The task is to find, among 13 crystals of three elements, a crystal whose volume per atom is 16.23 Å³, within 0.70 Å³. Each candidate is calculated in turn with PBE+U as implemented in VASP.

As a guide, the known values of the mean atomic mass are listed below for each candidate.

| candidate | mean atomic mass (u) |
|---|---|
| EuEr2Mn9 (R-3m) | 81.7 |
| EuGaRh2 (P6_3/mmc) | 106.9 |
| EuRhAs2 (Pnma) | 101.2 |
| Mg2TeS (P-4m2) | 52.1 |
| Eu2FeF6 (Cmce) | 52.6 |
| InCo6O8 (I4/mmm) | 39.8 |
| V2Co4O9 (P-3c1) | 32.1 |
| BaGdBr5 (C2/c) | 99.2 |
| Fe2GeO5 (Cmc2_1) | 33.0 |
| V2RhO5 (Cmcm) | 35.6 |
| Ta2CoO6 (P4_2/mnm) | 57.4 |
| LiMn2O4 (Imma) | 25.8 |
| V4BiO10 (C2/m) | 38.2 |

Earlier results for crystals of three elements show that those with a higher mean atomic mass mostly have a larger volume per atom. This tendency guides the choice among the candidates.

1. The first candidate is V2RhO5, with a volume per atom of 11.98 Å³.
2. Because this is too low, the search moves to Eu2FeF6, a crystal with a higher mean atomic mass of 52.6 u. Its result is 16.16 Å³.

With this result, the crystal sought has been found, after two runs in total.